Problem: find one of 12 crystals of space group P4/mmm with a maximum zone-centre phonon frequency without LO shift of 736 cm⁻¹, allowing 30 cm⁻¹. Calculations use MACE-MPA-0 in MACE 0.3.16, one candidate at a time.

For all candidates, the mean atomic mass is available beforehand:

| candidate | mean atomic mass (u) |
|---|---|
| Sc2PtIr | 119 |
| Ca2LiBiO4 | 45 |
| ZrHf2Pb3O9 | 81 |
| Zr3SnPb2O9 | 63 |
| Ca2ZrHfO6 | 45 |
| CsNaNb2O6 | 44 |
| CuPbTe2 | 131 |
| SrFe2SnO6 | 41 |
| Eu2TeS | 116 |
| SrCaZr2O6 | 41 |
| TiTa2VC4 | 64 |
| CaMnPBr | 51 |

For crystals of space group P4/mmm, earlier results indicate that the maximum zone-centre phonon frequency without LO shift is mostly lower where the mean atomic mass is higher. The choice of candidates follows this trend. A first calculation, for Ca2ZrHfO6, yields a maximum zone-centre phonon frequency without LO shift of 828 cm⁻¹. The value exceeds the target, so the choice moves to a higher mean atomic mass. Zr3SnPb2O9 (63 u) gives 746 cm⁻¹. The result meets the target of 736 cm⁻¹, so this is the crystal that was looked for.